Which of 10 crystals of space group Imm2 has a band gap of 2.17 eV, within 0.10 eV? Candidates are calculated one by one with HSE06 in VASP 6.6.1. The crystal structures were relaxed beforehand with r2SCAN.

Already at hand is the mean atomic mass of every candidate:

```json
[
  {"candidate": "AlGaInP3", "mean atomic mass (u)": 50.74},
  {"candidate": "ZnCdHgTe3", "mean atomic mass (u)": 126.86},
  {"candidate": "Al2Se2S", "mean atomic mass (u)": 48.79},
  {"candidate": "Al2GaAs3", "mean atomic mass (u)": 58.08},
  {"candidate": "Lu4Cu4Se7S", "mean atomic mass (u)": 96.18},
  {"candidate": "AlIn2SbAs2", "mean atomic mass (u)": 88.04},
  {"candidate": "Ga5SbAs2P2", "mean atomic mass (u)": 68.22},
  {"candidate": "Zn2BeSe2S", "mean atomic mass (u)": 54.96},
  {"candidate": "HfTi2SnO8", "mean atomic mass (u)": 43.41},
  {"candidate": "In3As2N", "mean atomic mass (u)": 84.72}
]
```

In earlier results on crystals of space group Imm2, mean atomic masses and band gaps mostly move in opposite directions: a higher mean atomic mass, a smaller band gap. That guides the choice.

1. Starting with AlIn2SbAs2 gives 0.69 eV.
2. To bring the value up, the next candidate has a lower mean atomic mass: Zn2BeSe2S (54.96 u). It returns 3.20 eV.
3. Joining the last two results by a straight line points to a mean atomic mass of roughly 68.53 u. Ga5SbAs2P2 lies nearest with 68.22 u and yields 1.33 eV.
4. Linear estimate from the last two results: a mean atomic mass near 62.26 u. Of the remaining candidates, Al2GaAs3, at 58.08 u, comes nearest. Result: 2.13 eV.

The search ends here, after four runs. This crystal is the one sought.